At which biaxial strain in the (0001) plane does the density of states near the Fermi level of TaMoTe2Se2 (P-6m2) come to 0.671 states/eV per atom, within 0.010 states/eV per atom? This is determined here with rev-vdW-DF2 calculations carried out in VASP. Runs can be carried out only at 0, +1.2, +2.4 and +3.6 %, so the answer has to be found among these settings.

Starting at 0 %, the calculation returns 0.795 states/eV per atom. With the first run at an extreme setting and its value too high, all remaining choices lay on one side. Of these, +1.2 % was taken next. Its result was 0.711 states/eV per atom. The change was in the right direction, though too small, and the setting is therefore taken further, to +2.4 %. The result is 0.640 states/eV per atom. No available setting meets the target. The neighbouring settings +1.2 % and +2.4 % give results on either side of 0.671 states/eV per atom, but both lie outside the tolerance. Of the two, +2.4 % comes closer, with 0.640 states/eV per atom, and a linear interpolation between them places the target at about +1.9 %.